Goal: find, among 13 crystals of space group R3m that contain cobalt, one with a density of states near the Fermi level of 1.01 states/eV per atom (±0.02 states/eV per atom). Each candidate is calculated in turn with PBEsol in VASP. The volume per atom of every candidate is already known from previous calculations:

| candidate | volume per atom (Å³) |
|---|---|
| CoCu2Pt | 12.34 |
| AlCoAg | 13.81 |
| Ta2CoNiSi2 | 14.58 |
| Co2NiPt | 11.87 |
| CoNi2Pd2 | 12.28 |
| V2Ga2Fe3Co | 11.29 |
| FeCo2 | 11.03 |
| Al2CoCu2 | 12.47 |
| CdCoTe2 | 27.62 |
| Fe2Co2Pt | 12.02 |
| In2CoNiBi2 | 20.98 |
| Co3NiRu | 11.12 |
| Al3CoNi | 13.27 |

The choice uses a trend from earlier results for crystals of space group R3m that contain cobalt: where the volume per atom is larger, the density of states near the Fermi level is mostly lower.

I started with CoCu2Pt. Its density of states near the Fermi level comes out as 0.80 states/eV per atom. Fell short. Next, FeCo2, whose volume per atom is smaller at 11.03 Å³, gives 1.00 states/eV per atom. So this one matches 1.01 states/eV per atom, and the search ends here.